### Minimum direct gap of Cd2SO (P4/mmm) as a function of biaxial strain in the (110) plane

Calculations with r2SCAN in VASP locate the biaxial strain in the (110) plane that brings the minimum direct gap of Cd2SO (P4/mmm) to 1.43 eV, within 0.01 eV. Results are available solely for -1, -0.5, 0, +0.5 and +1 %.

At -1 % the result is 1.51 eV. With the first run at the end of the range already too high, the remaining candidates lie on one side. Of these, -0.5 % comes next and gives 1.49 eV. By a straight line through the two latest runs, the target lies at about +1.00 %, so +1 % is next, giving 1.38 eV. A linear estimate places the target at about +0.32 %. The run at the nearest setting, +0.5 %, yields 1.43 eV. This is within the tolerance of the target, and the search ends.